We look for the thickness of a film with (10-10) faces at which Au (hcp) has a work function of 5.299 eV. A difference of 0.002 eV is allowed. The runs use PBE in CP2K 2026.2. Only a fixed set of settings can be used. These are 5, 10.1, 15.1 and 20.2 Å.

The first run, at 10.1 Å, gives 5.322 eV. The result is too high, and one run cannot tell us which way to move. At 5 Å we get 5.631 eV. We moved the wrong way. At 20.2 Å, on the other side, we get 5.299 eV. That is within the tolerance, so the search stops here.